Biaxial strain in the (001) plane as a means of setting the volume per atom of SrHfO3 (Imma)

Using VASP at the PBE level, we search for the biaxial strain in the (001) plane at which the volume per atom of SrHfO3 (Imma) equals 14.2 Å³ within 0.1 Å³. Runs could be performed exclusively at -3, -1.5, 0, +1.5 and +3 %, and no intermediate settings were considered.

The first run, at +3 %, gives 14.5 Å³. The value obtained so far is too high. Since stretching a crystal usually gives it more volume, the next run used 0 %, which gave 13.9 Å³. A straight line through the last two runs reaches the target at approximately +1.5 %. The nearest available setting, +1.5 %, gives 14.2 Å³. This falls within the tolerance, and the search is accordingly concluded.